## Screening crystals of space group P3m1 that contain fluorine by Fermi velocity

Which of 12 crystals of space group P3m1 that contain fluorine has a Fermi velocity of 5.447 ×10⁵ m/s, within 0.200 ×10⁵ m/s? We calculate the Fermi velocity for one candidate at a time, with PBE+D3(BJ) in VASP.

Earlier calculations give the mean nearest-neighbour distance of each candidate. The table lists them.

| candidate | mean nearest-neighbour distance (Å) |
|---|---|
| AgBiNF | 2.2078 |
| TaPF | 2.3275 |
| AlAgNF | 1.9575 |
| TaNF | 2.0943 |
| InAgNF | 2.1934 |
| TaSbF | 2.4991 |
| AuBiPF | 2.4125 |
| AuBiNF | 2.2668 |
| CuBiNF | 2.0581 |
| InBiNF | 2.1538 |
| TaAsF | 2.4184 |
| AuSbPF | 2.3636 |

Earlier data on crystals of space group P3m1 that contain fluorine show a trend. Those with a larger mean nearest-neighbour distance mostly also have a higher Fermi velocity. We let this trend guide the search.

The search begins with TaNF, at a Fermi velocity of 2.192 ×10⁵ m/s. This is too low. So we pick a crystal with a larger mean nearest-neighbour distance: TaPF, with 2.3275 Å. It gives 3.798 ×10⁵ m/s. We need a higher value, so we move to a larger mean nearest-neighbour distance. AuBiPF has 2.4125 Å and gives 5.314 ×10⁵ m/s. So this crystal is the one we want. The search ends.